We search 11 crystals of space group Pmm2 for one with a minimum direct gap of 2.29 eV to within 0.08 eV, running PBE calculations in FLEUR MaX-R8.1 one candidate at a time. The candidates and their mean atomic mass, which is known in advance, are as follows.

```json
[
  {"candidate": "BaZr2SnO6", "mean atomic mass (u)": 53.45},
  {"candidate": "CdPbTeSe", "mean atomic mass (u)": 131.55},
  {"candidate": "CaCdAsI", "mean atomic mass (u)": 88.58},
  {"candidate": "Sc2GaInN4", "mean atomic mass (u)": 41.31},
  {"candidate": "MgZn3O4", "mean atomic mass (u)": 35.56},
  {"candidate": "Na2Ag2BrCl3", "mean atomic mass (u)": 56.00},
  {"candidate": "CdHgPCl", "mean atomic mass (u)": 94.86},
  {"candidate": "Hf2PdPtSiGe", "mean atomic mass (u)": 126.53},
  {"candidate": "ScAl3N4", "mean atomic mass (u)": 22.74},
  {"candidate": "BaSn2PbO6", "mean atomic mass (u)": 67.79},
  {"candidate": "KZr2BiO6", "mean atomic mass (u)": 52.65}
]
```

For crystals of space group Pmm2, earlier results suggest a simple guide: a higher mean atomic mass usually comes with a smaller minimum direct gap.

First up is ScAl3N4. Its minimum direct gap is 2.93 eV. That is too high, so the next candidate should have a higher mean atomic mass: BaZr2SnO6, with 53.45 u. It gives 3.05 eV. The rule of thumb does not hold for BaZr2SnO6, whose result moved away from the target. Other factors besides the mean atomic mass matter, so we carry on. Since the result is above the target, we pick a crystal with a higher mean atomic mass, namely CaCdAsI (88.58 u). It gives 1.40 eV. A straight line through the last two results puts the target at a mean atomic mass of about 69.63 u. Of the crystals left, BaSn2PbO6 comes nearest, at 67.79 u, and gives 1.32 eV. This time the rule of thumb fails: BaSn2PbO6 takes us further from the target, which shows that the mean atomic mass alone does not decide the outcome. We continue. Since the result is below the target, we pick a crystal with a lower mean atomic mass, namely Na2Ag2BrCl3 (56.00 u). It gives 2.29 eV. With this result within the tolerance, we have found our crystal after five runs in total.